This search asks at which pressure the lattice parameter a of SiGeO4 (P321) reaches 4.930 Å, within 0.020 Å. PBEsol calculations in Quantum ESPRESSO answer it. For this question, the data set offers runs at 0, 3, 6 and 9 GPa and nowhere else.

Starting at 0 GPa, the calculation gives 5.103 Å. Because the value is too high and pressure usually shortens the lattice parameters, the search chooses 3 GPa next. That run returns 4.934 Å. The target, 4.930 Å, is reached within the tolerance, and the search stops.